The formation energy of crystals that contain silicon and a search for a set value

There are 14 crystals that contain silicon to choose from. We want one with a formation energy of -0.4980 eV/atom, give or take 0.0500 eV/atom. We calculate one candidate at a time with vdW-DF3-opt2 in Quantum ESPRESSO. Below is the volume per atom of each candidate. These numbers are from earlier calculations.

| candidate | volume per atom (Å³) |
|---|---|
| ZrMoSi (Fmmm) | 16.3 |
| ZrHfTa2Si2 (Fmm2) | 17.1 |
| WSiC2 (Pmc2_1) | 11.1 |
| HfSi5N8 (I-4) | 10.6 |
| Si5GeN8 (I-4) | 10.0 |
| Mg2SiGeAs4 (I-4) | 24.5 |
| TiSiC2 (Pmc2_1) | 11.4 |
| Ga2CdSiAs4 (I-42m) | 23.8 |
| ZnSiBiSb (I2_12_12_1) | 29.1 |
| ZnSiSbAs (I2_12_12_1) | 24.6 |
| PtIrSi (half-Heusler) | 15.1 |
| Si5Sn (I-4m2) | 22.5 |
| GaInCdSiAs4 (I-4) | 25.1 |
| HfMoSi (Fmmm) | 16.1 |

The choice was guided by earlier results for crystals that contain silicon. In that group, those with a larger volume per atom mostly have a higher formation energy.

For GaInCdSiAs4, the first candidate, we get -0.1631 eV/atom.

Since the result is too high, we look for a smaller volume per atom. Si5Sn has 22.5 Å³. Its result is 0.0961 eV/atom.

Si5Sn did not behave as expected. Its result is further from the target. This shows that volume per atom is not the only factor. We keep searching. Since the result is too high, we look for a smaller volume per atom. PtIrSi has 15.1 Å³. Its result is -0.6357 eV/atom.

A straight line through the last two results puts the target at a volume per atom of about 16.5 Å³. Of the crystals left, ZrMoSi comes closest, at 16.3 Å³. It gives -0.5092 eV/atom.

This result is within the tolerance, so the search is over. This is the crystal we wanted.